Search among crystals that contain ruthenium for a target maximum instantaneous d-shell moment

Among 10 crystals that contain ruthenium, a crystal with a maximum instantaneous d-shell moment of 1.36 μB, within 0.01 μB, is sought. Each maximum instantaneous d-shell moment comes from a PBEsol+DMFT calculation in w2dynamics, done one candidate after another. Relaxation of the structures had been done with r2SCAN in advance. The DMFT results are for the paramagnetic state at 600 K.

Each candidate's maximum lasting d-shell moment, known from earlier calculations, is given in the following table.

```
candidate	structure	max. lasting moment of a d shell (μB)
TiTaRu2	Heusler	0.11
RuS2	rutile	0.06
CoNi2RuSi8	R-3m	0.03
Al2PtRu	P4/mmm	0.00
RuSi	Pnma	0.12
Ga2Ru	Fddd	0.04
TaRuN	P4/nmm	0.19
Ta2VRu2N5	P-6m2	0.33
K2HfRuO6	Fm-3m	1.14
Al2Ru	P4/mmm	0.05
```

For crystals that contain ruthenium, earlier results indicate that the maximum instantaneous d-shell moment is mostly larger where the maximum lasting d-shell moment is larger, which informs the choice of candidate.

First, TaRuN is calculated, giving 1.50 μB. Too high. Next comes Al2PtRu, whose maximum lasting d-shell moment is smaller at 0.00 μB, and it gives 1.36 μB. That value lies within the tolerance, and the search among crystals ends here after two runs.